Which of the crystals that contain silicon has the wanted minimum direct gap

Out of 14 crystals that contain silicon, we want the one with a minimum direct gap of 4.1 eV, within 0.2 eV. Calculations use PBE in the unnamed code and treat one candidate at a time. Before starting, it helps to collect what earlier calculations tell us about the mean nearest-neighbour distance of each candidate:

| candidate | mean nearest-neighbour distance (Å) |
|---|---|
| SiGe2 (P-3m1) | 2.427 |
| SiGeO4 (I-4) | 1.657 |
| Zn4SiGeSn2O12 (R3) | 1.924 |
| AlInSiGeO7 (P1) | 1.746 |
| ZrSi3O8 (P2/m) | 1.835 |
| SiGeO4 (P2_1) | 1.673 |
| MgZnSiGeO6 (R3) | 1.864 |
| HfSiGe2O8 (Pmmm) | 1.894 |
| SiGeSn2O8 (P2/m) | 1.901 |
| SiGe5 (Imm2) | 2.448 |
| Si4GeC5 (P3m1) | 1.904 |
| SiGe2SnO8 (Pmmm) | 1.889 |
| TiSi2CO8 (C2) | 1.548 |
| HfSi2O6 (C2) | 1.666 |

For crystals that contain silicon, earlier results suggest a simple rule: a larger mean nearest-neighbour distance usually means a smaller minimum direct gap. We let this rule steer the search.

Starting with Zn4SiGeSn2O12, we find a minimum direct gap of 1.5 eV. As the value falls short of the target, the next candidate is chosen with a smaller mean nearest-neighbour distance. This is TiSi2CO8 (1.548 Å), which yields 4.0 eV. The search ends here, since this is the crystal we wanted.